We want the thickness of a film with (100) faces at which FeCo2Ni2 (C2/m) has a net spin moment per atom of 1.451 μB. A deviation of up to 0.006 μB is acceptable. The calculations use PBEsol in VASP 6.6.1. Only the settings 3.5, 7.1, 10.6 and 14.2 Å are open to us.

We begin at 3.5 Å. The result is 1.566 μB. The search starts at the edge of the range of settings. That first value is already too high. So every remaining candidate lies on one side. Next comes 10.6 Å. The result is 1.470 μB. The direction was correct. The step was too short. At 14.2 Å, further along, the value is 1.448 μB. The target was 1.451 μB. This result lies within the tolerance, so we stop after three runs.